**Finding the right volume per atom among crystals of space group I-42m**

This section looks for a crystal among 9 crystals of space group I-42m whose volume per atom is 27.752 Å³, give or take 0.600 Å³. Candidates are calculated one by one with r2SCAN in VASP.

Each candidate's mean atomic mass is known in advance, as the following table shows.

| candidate | mean atomic mass (u) |
|---|---|
| In4SbAsP2 | 90 |
| CaTi2PbO6 | 44 |
| Ga3InP4 | 56 |
| K6ZnCdH10 | 23 |
| AlGaIn2N4 | 48 |
| ScTi2AuO6 | 43 |
| Mg2InAgS4 | 50 |
| Mg2GaAgS4 | 44 |
| Mg2AlAgS4 | 39 |

The choice is guided by earlier results for crystals of space group I-42m: those whose mean atomic mass is higher mostly have a volume per atom that is larger.

Starting with AlGaIn2N4, the calculation gives 13.100 Å³.

That is too low, so we turn to a crystal with a higher mean atomic mass: In4SbAsP2, whose mean atomic mass is 90 u. It gives 28.615 Å³.

Since the result is above the target, the next candidate should have a lower mean atomic mass. We pick Ga3InP4 (56 u), which gives 21.504 Å³.

Taken together, the results and the rule behind the search suggest that the wanted crystal has a mean atomic mass somewhere between 56 u and 90 u. Among the candidates not yet tried, there is none in that range, and so the search closes without a match. Of everything computed, In4SbAsP2's 28.615 Å³ came nearest.